At what strain along [001] under uniaxial stress does the volume per atom of HfC (rock salt) reach 12.202 Å³, within 0.006 Å³? Calculations with PBEsol in VASP answer this. The available settings are 0, +0.5, +1 and +1.5 %. No others can be computed.

A first calculation at +0.5 % gives 12.247 Å³. So far the result is too high. We know that stretching a crystal usually gives it more volume. That points to 0 %, which gives 12.206 Å³. That is within the tolerance, so no further run is needed. Total: two runs.